One at a time, candidates from 14 films that contain tin are calculated with PBE in VASP 6.6.1 until one shows a work function of 4.068 eV, within 0.030 eV. From earlier calculations, the mean nearest-neighbour distances of the candidates are as follows.

```
candidate        crystal structure                     film  mean nearest-neighbour distance (Å)
InAuSn(110)                      –   9 Å, In at the surface                               2.8583
CuAu3Sn4(100)                 C2/m                   11.0 Å                               2.6913
Ge4Sn3Pb(100)                    –  11 Å, Pb at the surface                               2.7639
Sc2Ni2Sn(100)               P4/mbm                   10.7 Å                               2.5970
SnSb(100)                   P4/mmm                    9.3 Å                               3.0360
Ni3Ag2Sn2(001)                C2/m                   15.2 Å                               2.5651
LaSn3(111)              Cu3Au type                    5.6 Å                               3.2637
CuAuSnBi(11-20)               P3m1                    4.4 Å                               2.6207
PdSn4(001)                    Ccce                    6.5 Å                               2.6686
MgCuSn(110)           half-Heusler                    8.8 Å                               2.6656
NiCu2Sn(001)                  Cmcm                    8.7 Å                               2.5913
Cd2Ni3Sn2(110)                C2/m                   11.6 Å                               2.5716
AuSn(10-10)              NiAs type                    3.8 Å                               2.7953
Mg2SiSnN4(100)                 I-4                   11.8 Å                               1.8772
```

Since earlier results for films that contain tin mostly pair a larger mean nearest-neighbour distance with a smaller work function, the candidates are chosen accordingly. The search starts with AuSn(10-10), which gives 4.302 eV. The result is too high. The next candidate therefore has a larger mean nearest-neighbour distance: SnSb(100), at 3.0360 Å, which gives 4.058 eV. With this result the search is complete after two runs, and this crystal is the one sought.